**MgSnS2 (P4mm): solving for the pressure that yields a given mean nearest-neighbour distance**

Goal of this workflow: a mean nearest-neighbour distance of 2.537 Å (within 0.002 Å) for MgSnS2 (P4mm), reached by adjusting the pressure. Each run is a rev-vdW-DF2 calculation in Quantum ESPRESSO. The settings available for a run are 0, 1, 2 and 4 GPa, and nothing in between.

Our first setting is 0 GPa, which gives 2.553 Å. The current result is too high. It is known that pressure usually brings the atoms closer together, so the search continues with 1 GPa. This gives 2.546 Å.

The last two results, joined by a straight line, point to about 2.3 GPa. Running at the nearest available setting, 2 GPa, gives 2.540 Å. Still short of the target after a step in the right direction. At 4 GPa, further along, the value is 2.532 Å. Between 2 GPa and 4 GPa, two adjacent settings, the result crosses 2.537 Å, but neither lands within the tolerance. The nearest result is 2.540 Å, from 2 GPa. Interpolating linearly between them gives an estimate of about 2.8 GPa.